We want the shear strain between [11-20] and [1-100] at which the band gap of LaScAl2O6 (P-3m1) comes to 4.00 eV, give or take 0.01 eV. Calculations with r2SCAN in the unnamed plane-wave code should tell us. The choice is restricted to the settings we can actually run, which are 0, +1.12, +2.25 and +3.38 %.

First up is +3.38 %, giving 3.88 eV.

The starting run used an end-of-range setting, and the result undershot. Only one side is left to try, so +1.12 % comes next, with a result of 3.96 eV.

A linear estimate from the last two points puts the target near 0.0 %, so we run the closest setting, 0 %, and get 4.00 eV.

Close enough to the target of 4.00 eV, so we are done after three runs.